## Tuning the uniaxial stress of SnS2 (Fd-3m) by strain along [111] under uniaxial stress

We search for the strain along [111] under uniaxial stress that brings the uniaxial stress of SnS2 (Fd-3m) to -0.701 GPa within 0.100 GPa, using PET-OMat-S+D3(BJ) in UPET 0.3.1. Runs are available at -1.6, -0.8, +0.8 and +1.6 % and at no other setting.

At +0.8 %, the first calculation yields 0.677 GPa.

It is known that more stretching needs more tensile stress. As the present result is too high, the search continues with -0.8 % and finds -0.698 GPa.

With this the search reaches -0.701 GPa within the tolerance and stops.